**A crystal of the required density among crystals of space group P2_1/m that contain phosphorus**

We searched among 10 crystals of space group P2_1/m that contain phosphorus for one with a density of 3.6 g/cm³, within 0.3 g/cm³, calculating the density of one candidate at a time with PBE in VASP.

Before any runs were made, the mean atomic mass of every candidate was available, and the table listed it.

| candidate | mean atomic mass (u) |
|---|---|
| Zr2NiP | 68.0 |
| RbPH2O4 | 22.8 |
| KPH2 | 18.0 |
| ZrHfCuP | 91.1 |
| GeSn2P4 | 62.0 |
| Zr2CoP | 68.1 |
| ZrHfNiP | 89.8 |
| Hf2CoP | 111.7 |
| LaPTe3 | 110.5 |
| Ga2AsP | 61.3 |

The choice was guided by earlier results for crystals of space group P2_1/m that contain phosphorus: among them, a higher mean atomic mass mostly came with a higher density.

For the first candidate, Hf2CoP, the calculation gave 11.5 g/cm³. Since the last result was too high, a candidate with a lower mean atomic mass was taken. For RbPH2O4 (22.8 u), 2.7 g/cm³ was obtained. Since the value was below the target, the search moved to a higher mean atomic mass with GeSn2P4, at 62.0 u, which gave 3.7 g/cm³. With the value inside the tolerance around the target of 3.6 g/cm³, this crystal was the answer, found after three runs.